At which biaxial strain in the (001) plane does the volume per atom of Zn2SeS (P-4m2) reach 21.25 Å³, within 0.03 Å³? Calculations with PBE+D3(BJ) in VASP are used to answer this question. Calculations are available only at the following settings: 0, +1.5, +3 and +4.5 %.

A first calculation at 0 % yields 21.01 Å³. It is well established that stretching a crystal usually gives it more volume. As the current result was too low, the setting +3 % was the sensible next choice, and it returned 21.44 Å³. A straight line through the last two runs reaches the target at about +1.7 %. The nearest available setting is +1.5 %, which gives 21.24 Å³. With this result inside the tolerance, the search is complete after three runs.

All runs mentioned in the preceding account appear in the table below, listed in the order in which they were performed.

```
strain (%)  volume per atom (Å³)
0                          21.01
3                          21.44
1.5                        21.24
```